On the strain along [100] under uniaxial stress required for a target maximum atomic spin moment in Fe3Se4 (C2/m)

The question addressed here is at which strain along [100] under uniaxial stress the maximum atomic spin moment of Fe3Se4 (C2/m) equals 1.155 μB to within 0.060 μB. Calculations with PBEsol in VASP 6.6.1 are used to answer it. The available runs are restricted to the settings -3, -2, -1 and 0 %.

At -3 %, the first run yields 0.000 μB. Because the initial run was made at the extreme setting and its value was too low, the search could continue in one direction only. At -1 % the value is 1.019 μB. The last change went the right way but fell short, so the next run is made further on, at 0 %. It gives 1.169 μB. The value is within the tolerance of the target, so the search stops here, after three runs in total. Interpolation between the runs places exactly 1.155 μB at about -0.09 %.

The runs described above are listed below in the order in which they were performed.

```
strain (%),max. spin moment of an atom (μB)
-3,0.000
-1,1.019
0,1.169
```